We want an effective hole mass of 1.649 mₑ for HfSi2GeO8 (Pmmm), within 0.006 mₑ. The setting to change is the pressure. All runs are r2SCAN calculations in VASP 6.6.1. The choice is limited to 0, 5, 10 and 20 GPa. A run at a setting in between is not possible.

The first run, at 0 GPa, gives 1.692 mₑ. The first run used the setting at one end of the range, and its result was too high. Only settings on one side remain. The next run uses 10 GPa and gives 1.622 mₑ.

By a straight line through the last two runs, the target lies near 6.1 GPa. The nearest setting is 5 GPa. It yields 1.652 mₑ. It is within the tolerance. So three runs were enough to reach the target.